The goal is to find the biaxial strain in the (0001) plane at which the maximum zone-centre phonon frequency without LO shift of YbC6 (P6_3/mmc) comes to 1541 cm⁻¹, give or take 6 cm⁻¹. The tool for this is PBEsol, run in the unnamed code. The calculations could be run only at -2.25, -1.5, -0.75 and 0 %.

A first run at -2.25 % returns 1626 cm⁻¹. Starting at one end of the range gave a value above the target. The search can now only go in one direction. It continues with -0.75 %. The result there is 1544 cm⁻¹. This meets the target closely enough, and the search ends.